Search among crystals that contain tantalum for a given formation energy

Of 8 crystals that contain tantalum, one with a formation energy of -0.57 eV/atom, within 0.04 eV/atom, is sought. Each candidate is calculated in turn with PET-MAD-S 1.6 in UPET. Mean nearest-neighbour distance of the candidates, from earlier calculations:

| candidate | structure | mean nearest-neighbour distance (Å) |
|---|---|---|
| TaVP2 | Pmm2 | 2.4455 |
| Ta4NbN5 | P-6m2 | 2.2161 |
| TaNbVN3 | P-6m2 | 2.1644 |
| TaNb4C2N3 | Pm | 2.2357 |
| TaNb2CN2 | C2 | 2.2378 |
| TaVSi2 | Pmmm | 2.5377 |
| Ti2Ta3C5 | I4/mmm | 2.1708 |
| TaAs2 | I4/mmm | 2.7373 |

For crystals that contain tantalum, earlier results indicate that mean nearest-neighbour distance and formation energy mostly rise together: a larger mean nearest-neighbour distance usually means a higher formation energy. The next candidate is picked on this basis.

Starting with TaNbVN3, the formation energy comes out as -1.33 eV/atom. Too low, so a crystal with a larger mean nearest-neighbour distance is next: TaVSi2, with mean nearest-neighbour distance 2.5377 Å. It gives -0.21 eV/atom. Linear estimate from the last two results: mean nearest-neighbour distance about 2.4177 Å. Closest remaining candidate: TaVP2, at 2.4455 Å. Result: -0.93 eV/atom. The search stops here with no crystal found for the target of -0.57 eV/atom. By the rule of the search and the results so far, the mean nearest-neighbour distance must lie between 2.4455 Å and 2.5377 Å, but every untried candidate lies outside this range. The closest result was that of TaVSi2, -0.21 eV/atom. Total: three runs.